Search among 13 crystals of four elements for an effective electron mass of 0.634 mₑ within 0.090 mₑ, calculating one candidate at a time with r2SCAN in VASP. All structures had been relaxed with PBE before these calculations. The table gives the band gap of each candidate, taken from earlier calculations.

```
candidate   structure  band gap (eV)
HfSi4PbN8          P1          1.168
Sr2HfPbO6        I4/m          2.583
ZnPbTeSe          R3m          0.595
YInPdO4          I4mm          0.350
YTlSeS            R3m          1.676
Sr3GaPO7       P6_3mc          3.439
CdNiSi2O6        C2/c          2.680
Na2BiSbO4          C2          1.497
MgZnRh4O8       F-43m          1.233
Cs2SnPbI6      Pmn2_1          2.481
TaNb2VO10          Pm          1.756
Cd10TeSe8S       C222          0.956
KLaHf2O6        Fm-3m          3.132
```

Earlier results for crystals of four elements show that those with a larger band gap mostly have a larger effective electron mass. This guides the choice. The first candidate, HfSi4PbN8, gives 0.448 mₑ. The result is too low, so MgZnRh4O8 follows, its band gap larger at 1.233 eV. Result 0.596 mₑ. This crystal lies within tolerance of the target, and the search is complete.